**How to find the strain along [001] under uniaxial stress that gives NaSr2SiI (P4mm) a wanted mean nearest-neighbour distance**

We want to find the strain along [001] under uniaxial stress at which NaSr2SiI (P4mm) has a mean nearest-neighbour distance of 3.0664 Å, allowing 0.0020 Å either way. Each run is a calculation with PET-OMat-S in UPET. Runs are available at -2, -1, 0, +1 and +2 % and at no other settings.

Starting at -1 %, the calculation returns 3.0590 Å.

The value so far is too low. We know that stretching a crystal usually moves its atoms apart, so the next setting to try is 0 %. It gives 3.0670 Å.

This result is close enough to the target, so the search stops after two runs.